Here we look for the strain along [1-100] under uniaxial stress at which the transverse strain of CrMo3N4 (P-3m1) equals 0.201 %, within 0.050 %, based on MACE-MPA-0 calculations in MACE. Runs are available only at the following settings: -1.6, -0.8, +0.8 and +1.6 %.

At +1.6 %, the starting point, the result is -0.450 %. Going to -0.8 % is the natural next step, because the value is too low and a crystal that is stretched in one direction usually shrinks across it. The run at -0.8 % gives 0.232 %.

That falls within the tolerance, which completes the search in two runs. By interpolation between the runs, 0.201 % exactly corresponds to about -0.691 %.